I want to find the biaxial strain in the (0001) plane at which C (R-3m) has a density of 2.405 g/cm³, within 0.009 g/cm³. For this, I run GFN1-xTB calculations in tblite. The protocol allows runs at -3, -2, -1 and 0 % and at no other settings.

I start at 0 %. The result is 2.293 g/cm³. The last run left the value too low. Given that stretching a crystal usually lowers its density, the next setting should be -1 %. With it I get 2.336 g/cm³. The linear estimate from the last two runs is about -2.6 %. The closest setting is -3 %. It gives 2.425 g/cm³. With the target between the values at -3 % and -1 %, the next run is at -2 %. It yields 2.381 g/cm³. No available setting meets the tolerance. The target of 2.405 g/cm³ lies between the results for -3 % and -2 %, which are neighbouring settings, but neither result is close enough. The closer of the two is -3 %, at 2.425 g/cm³. A straight line between the two results reaches 2.405 g/cm³ at about -2.5 %.